The task is set for Al7Co2Cu3Ru2 (P4mm). At which pressure does its lattice parameter a come to 2.9029 Å, within 0.0030 Å? Calculations with PBE in VASP are used to answer this. Runs are possible only at 0, 3, 6, 9 and 12 GPa.

At 0 GPa, a first value of 2.9676 Å is obtained.
6 GPa is chosen next. The reason is that the current value is too high and pressure usually shortens the lattice parameters. The run at 6 GPa gives 2.9339 Å.
From a linear estimate, the target is expected near 11.5 GPa. So 12 GPa is used, as the closest setting. The result is 2.9039 Å.
This is within the tolerance, and the search ends.